## Tuning the Fermi velocity of PtTeS (P3m1) by pressure

Using vdW-DF-cx in SIESTA, we search for the pressure at which PtTeS (P3m1) has a Fermi velocity of 4.90 ×10⁵ m/s, to within 0.01 ×10⁵ m/s. Calculations are available only at 0, 0.5, 1 and 1.5 GPa.

Starting at 0 GPa, we obtain 4.81 ×10⁵ m/s. Starting from an extreme setting, the first run fell short of the target. With one side of the range excluded, 1 GPa was chosen next and gave 4.88 ×10⁵ m/s. A straight line through the two most recent points meets the target near 1.29 GPa. The run at 1.5 GPa, the nearest possible setting, yields 4.90 ×10⁵ m/s. The target of 4.90 ×10⁵ m/s is thus met within the tolerance, and the search stops here.